The task is to find which of 10 crystals with the rock-salt structure has a bulk modulus of 169 GPa, within 4 GPa. The bulk modulus is calculated for one candidate at a time, with PBE in SIESTA 5.4.2. Previous calculations provide the mean nearest-neighbour distance of all candidates. The table below lists them.

```
candidate  mean nearest-neighbour distance (Å)
GaP                                      2.595
NbP                                      2.541
SiSn                                     2.840
PbSe                                     3.129
TiP                                      2.500
CsF                                      3.033
PbS                                      3.020
BaS                                      3.221
ScSb                                     2.948
AuS                                      2.632
```

Within crystals with the rock-salt structure, the bulk modulus is mostly lower where the mean nearest-neighbour distance is larger. This rule from earlier results directs the search.

SiSn is calculated first. It gives 64 GPa. This result is too low. A crystal with a smaller mean nearest-neighbour distance is therefore next. This is NbP, with a mean nearest-neighbour distance of 2.541 Å. It gives 169 GPa. The result matches the target of 169 GPa within the tolerance. The search ends with this crystal.